# Finding the share of Al replaced by In that gives AlN (rock salt) a chosen band gap

Calculations with PBE in FLEUR are used to find out at which share of Al replaced by In the band gap of AlN (rock salt) equals 0.6 eV, within 0.2 eV. These calculations start from structures that had already been relaxed with PBEsol. Only the following settings are available for runs: 0, 25, 50 and 75 %.

The run at 25 % comes first and gives 2.0 eV.

The first value lies above the target. To learn which way to move, we add a run at 0 %, giving 4.6 eV.

Drawing a straight line through the last two results, we expect the target near 38 %. We run at 50 %, the closest setting available, and obtain 1.3 eV.

Still short of the target, we go on in the same direction to 75 %, which yields 0.6 eV.

We have reached the target of 0.6 eV within the tolerance, which ends the search.